Which share of Se replaced by Te gives Ga2SeS (single layer) a lattice parameter a of 3.78 Å, to within 0.01 Å? PBE runs in GPAW settle this. Only the settings 0, 25, 50, 75 and 100 % are available for runs.

First run: 0 %, giving 3.73 Å.

With the first run at the edge of the range already too low, the remaining candidates all lie on one side. The next is 25 %, with 3.77 Å. The result is close enough to 3.78 Å, and the search is complete after two runs.